The density of states near the Fermi level of Ti3Co3Si2Ge (P-6) is to be brought to 0.783 states/eV per atom, within 0.008 states/eV per atom, by adjusting the strain along [1-100] under uniaxial stress. Each run is a PBEsol calculation in FLEUR MaX-R8.1. All structures used here had first been relaxed with LDA. Runs can be performed only at -2.4, -1.2, 0, +1.2 and +2.4 %.

At 0 %, the starting point, the result is 0.747 states/eV per atom.
With the value too low and only one run available, the direction is unknown, and a second run at -2.4 % returns 0.683 states/eV per atom.
A straight line through the last two runs reaches the target at about +1.4 %. The nearest available setting, +1.2 %, gives 0.788 states/eV per atom.
The result meets the target within the tolerance, and the search stops here, after three runs.